# Screening films with (100) faces by electron affinity

Here 11 films with (100) faces are searched for an electron affinity of 3.960 eV, within 0.100 eV, with one candidate at a time calculated by PW91 in SIESTA 5.4.2. Structural relaxation preceded these calculations and was done with PBE. The band gap of each candidate is known from earlier calculations and is listed below.

```
candidate,crystal structure,film,band gap (eV)
GaCuS2(100),Pmn2_1,3.8 Å,1.33
Si2PbC3(100),Imm2,9.8 Å,0.15
CsClO3(100),Pmn2_1,9.8 Å,5.18
Ga2InN3(100),Cmc2_1,5.0 Å,1.12
Ga2O3(100),C2/m,12.1 Å,1.88
SiGe2(100),Pmn2_1,"4.0 Å, H-capped",2.15
GaTlTeSe(100),P4/mbm,12.7 Å,0.68
Mg5ZnO6(100),C2/m,13.6 Å,1.78
LaAlO3(100),I4/mcm,8.1 Å,3.76
Mg2SiSnN4(100),I-4,4.7 Å,0.73
KAlF4(100),I-4m2,14.6 Å,6.15
```

For films with (100) faces, earlier results indicate that the electron affinity is mostly smaller where the band gap is larger. The search uses this as a guide.

Calculated first, GaTlTeSe(100) gives 4.752 eV. That is too high, so a crystal with a larger band gap comes next: Mg5ZnO6(100), whose band gap is 1.78 eV. It gives 2.411 eV. On a straight line through the two latest results, the target lies near a band gap of 1.05 eV. Among the remaining candidates, Ga2InN3(100) (1.12 eV) is closest and yields 4.747 eV. A straight line through the last two results puts the target at a band gap of about 1.34 eV. Of those left, GaCuS2(100) comes nearest (1.33 eV), and it gives 3.962 eV. Since this is within the tolerance of the target value, this crystal is the one that was looked for, found after four runs.